The search covers 16 crystals of space group P-6m2, and ends when a candidate with a density of 11.83 g/cm³, within 0.30 g/cm³, is found. Each PET-OMat-S calculation is done in UPET 0.3.1.

Known values of mean atomic mass for the candidates are as follows.

```
candidate    mean atomic mass (u)
TaMn6Al3As3                  62.8
HfAg2PbO4                    83.2
Cu6PtIr                      96.1
Ge3C                         57.5
Ru4Mo                       100.0
Co5Pd3                       76.7
Cr2Co2SiGe                   53.8
ZrMn6Al3As3                  55.9
CuAuSn2                     124.5
In2NiCu2Ag                   87.2
TiIn2CoN4                    49.1
Al5Co3Ni2                    42.9
Ca3SeS2                      43.9
Al6NiPt                      52.0
NbMo2CN2                     54.1
CoCuPt2                     128.2
```

Candidates are picked using a trend seen in earlier results for crystals of space group P-6m2, where a higher mean atomic mass mostly goes with a higher density. The first candidate is Al6NiPt, with a density of 5.53 g/cm³. Since this lies below the target, the next candidate is Ru4Mo, with a higher mean atomic mass of 100.0 u. It gives 11.73 g/cm³. This is the crystal being sought, so the search ends here.